Here the question is at what biaxial strain in the (10-10) plane the density of AuPd (R-3m) comes to 16.13 g/cm³ within 0.01 g/cm³, and it is answered by PBEsol calculations run in Quantum ESPRESSO 7.5. At -1.5, -1, -0.5 and 0 %, and at no other setting, runs could be performed.

At 0 %, the initial value is 16.00 g/cm³. So far the result is too low, and stretching a crystal usually lowers its density. The search therefore moves to −0.5 %, where the value is 16.06 g/cm³. Next, −1 % is chosen as the available setting nearest to −1.08 %, where a straight line through the last two results meets the target. It gives 16.13 g/cm³. That is close enough to 16.13 g/cm³, and the search concludes after three runs.